Among 9 crystals that contain tungsten, find one with a density of 11.5 g/cm³ to within 0.3 g/cm³. Each candidate needs its own PBEsol calculation in VASP 6.6.1.

For each candidate we already have the mean atomic mass:

| candidate | mean atomic mass (u) |
|---|---|
| NbW3C4 (Pm-3m) | 87 |
| WPbO5 (Pm) | 67 |
| TaNbWC3 (I4mm) | 82 |
| Zr3W3Sb2 (R32) | 134 |
| BaW2O6 (C2/m) | 67 |
| NbV2WO8 (Cmm2) | 42 |
| Zr3HfWC5 (R3m) | 70 |
| TaW2N3 (Amm2) | 98 |
| AlAgW2O8 (P2/c) | 53 |

Earlier work on crystals that contain tungsten helps here. In those crystals, the density mostly rises as the mean atomic mass rises. So we pick candidates accordingly. Our first choice is Zr3HfWC5. The calculation gives 9.6 g/cm³. Too low. The next candidate should have a higher mean atomic mass. We take NbW3C4 (87 u), which gives 13.8 g/cm³. The last two results, joined by a straight line, point to a mean atomic mass of roughly 78 u. Next: TaNbWC3 (82 u), result 12.7 g/cm³. No match, then. The mean atomic mass of the wanted crystal ought to lie between 70 u and 82 u. That follows from the results and from the rule that guided the search. Yet none of the remaining candidates has a mean atomic mass in that range. The best result was for TaNbWC3: 12.7 g/cm³.